Which of these 8 crystals of space group R-3m reaches a density of 3.290 g/cm³, within 0.300 g/cm³? We find out by running vdW-DF-cx in SIESTA on one candidate after another. Each candidate's mean atomic mass is known in advance, and the table lists it.

\begin{tabular}{lr}
\hline
candidate & mean atomic mass (u) \\
\hline
NaCrS2 & 34.8 \\
CoRuSi4 & 45.4 \\
Li & 6.9 \\
Hf2Al3Au & 105.8 \\
CoNiSi4 & 38.3 \\
NaBiSe2 & 97.5 \\
CoRh & 80.9 \\
TlCuF4 & 57.3 \\
\hline
\end{tabular}

We can use a trend from earlier results. For crystals of space group R-3m, the density is mostly higher where the mean atomic mass is higher. First up is CoNiSi4, with a density of 4.909 g/cm³. Above the target, so we choose NaCrS2, whose mean atomic mass of 34.8 u is lower, and obtain 3.267 g/cm³. This crystal meets the target, and we stop after two runs.